We want to find, among 12 crystals of space group P-31m, one with a mean nearest-neighbour distance of 2.6442 Å give or take 0.0200 Å. Each candidate is calculated in turn using VASP with r2SCAN+D3(BJ). For every candidate the mean atomic mass is known in advance, as shown here.

\begin{tabular}{lr}
\hline
candidate & mean atomic mass (u) \\
\hline
HfPt2S6 & 84.56 \\
InGeTe3 & 114.05 \\
TiSn2S6 & 53.07 \\
MgCd2Cl6 & 51.31 \\
CaAs2O6 & 31.77 \\
SrBi2S6 & 77.55 \\
InSiTe3 & 105.14 \\
Hf2NbTe6 & 135.05 \\
ScSiTe3 & 91.17 \\
SiBiTe3 & 123.97 \\
Pt2SnS6 & 77.91 \\
AlPbTe3 & 123.40 \\
\hline
\end{tabular}

Previous results for crystals of space group P-31m show mean nearest-neighbour distance mostly increasing with mean atomic mass, so the candidates are chosen with that in mind.

For InSiTe3, the first candidate, we get 2.5684 Å. We need to go up, so we try InGeTe3, whose mean atomic mass of 114.05 u is higher. The calculation gives 2.6291 Å. This is the crystal we were looking for, and the search ends here.